## Finding the pressure that gives CS2 (rutile) its target energy of the first bright exciton

We want the pressure at which the energy of the first bright exciton of CS2 (rutile) comes to 5.254 eV, give or take 0.100 eV. Calculations with G0W0+BSE in VASP 6.6.1 should tell us. We did not relax the structures in this step. That had already been done with HSE06+D3. The choice is restricted to the settings we can actually run, which are 0, 2, 4 and 6 GPa.

Our first run is at 2 GPa. It comes out at 3.449 eV. Too low so far. One run is not enough to know which way to go, so a second one at 0 GPa follows, giving 5.258 eV. That result is within the tolerance, which wraps up the search after two runs.